Which of 9 crystals with the fluorite structure has a lattice parameter a of 7.383 Å, to within 0.060 Å? The lattice parameter a is calculated for one candidate after another with PBE+D3(BJ) in CP2K 2026.2.

The table gives the known mean atomic mass of every candidate.

| candidate | mean atomic mass (u) |
|---|---|
| CeO2 | 57.37 |
| AgF2 | 48.62 |
| CuCl2 | 44.82 |
| SrCl2 | 52.84 |
| SrF2 | 41.87 |
| CaF2 | 26.02 |
| BaCl2 | 69.41 |
| SrH2 | 29.88 |
| SiO2 | 20.03 |

Guiding the choice is a rule from earlier results for crystals with the fluorite structure: a higher mean atomic mass mostly comes with a larger lattice parameter a. Starting with SiO2, the calculation gives 4.559 Å. Too low. Next is BaCl2, whose mean atomic mass of 69.41 u is higher, with a result of 7.375 Å. That matches 7.383 Å closely enough, so the search stops after two runs.